Determination of the share of Ni replaced by Cu at which Ni (fcc) attains a target volume per atom

For Ni (fcc), the share of Ni replaced by Cu giving a volume per atom of 11.292 Å³, with a tolerance of 0.050 Å³, was searched for. The calculations were carried out at the PBEsol level using the unnamed code. The accessible settings are restricted to 0, 25, 50, 75 and 100 %, and no runs are possible at any other value.

A first calculation was made at 50 %, yielding 10.779 Å³. With the value below the target and only one run available, a second point was required. At 25 %, 10.583 Å³ was obtained. As the last step was in the wrong direction, 75 %, on the other side, was tried next. The result was 11.024 Å³. Although the change was in the right direction, it was insufficient. A run at 100 %, further on, yielded 11.320 Å³. This lies within the tolerance, and the search is ended.

In the table below, each run described above is given in the order of execution.

| share replaced (%) | volume per atom (Å³) |
|---|---|
| 50 | 10.779 |
| 25 | 10.583 |
| 75 | 11.024 |
| 100 | 11.320 |